We searched 8 crystals of space group R-3m that contain carbon for a band gap of 0.722 eV within 0.030 eV, running AM05 in Quantum ESPRESSO on one candidate at a time. From earlier calculations, the candidates had the following values of mean nearest-neighbour distance:

| candidate | mean nearest-neighbour distance (Å) |
|---|---|
| NbVC2 | 2.12 |
| ScNbC2 | 2.23 |
| CaCN2 | 1.54 |
| Al2CO | 1.96 |
| CaAs2C | 2.09 |
| CaP2C | 1.97 |
| ZrNbC2 | 2.26 |
| TiNbC2 | 2.18 |

The choice was guided by earlier results for crystals of space group R-3m that contain carbon: a larger mean nearest-neighbour distance mostly went with a smaller band gap. The band gap of CaCN2, the first candidate, was 3.642 eV. Too high: the next choice was CaAs2C, whose mean nearest-neighbour distance was larger at 2.09 Å. The result was 0.597 eV. Since the result was too low, we chose CaP2C, with a smaller mean nearest-neighbour distance of 1.97 Å. It gave 0.742 eV. This was the crystal being looked for, and the search ended there.